**The density of crystals of space group R-3m and the search for a target value**

We want to find which of 13 crystals of space group R-3m has a density of 5.695 g/cm³, within 0.200 g/cm³. We calculate the density for one candidate at a time with SevenNet-0 in SevenNet.

We already know the mean atomic mass of all candidates, as the following table shows.

```
candidate   mean atomic mass (u)
AgAu                       152.4
CoRu                        80.0
AlCo                        43.0
ScAuF4                      53.0
CaTi4O8                     27.7
Cs2Ga2SO3                   60.7
CoIrRu2Si8                  56.5
Lu2Zn17                     76.9
RbLuO2                      73.1
NaLuS2                      65.5
RbLuSe2                    104.6
YSc4N5                      33.9
Sr3As2O8                    41.6
```

Earlier results show a trend for crystals of space group R-3m. When their mean atomic mass is higher, their density is mostly higher as well, so I let this guide the choice. The first candidate is YSc4N5, and its density is 4.617 g/cm³. This is below the target, so we pick a crystal with a higher mean atomic mass next: AlCo, with a mean atomic mass of 43.0 u. It gives 5.577 g/cm³. The result falls within the tolerance, so this is the crystal the search is after.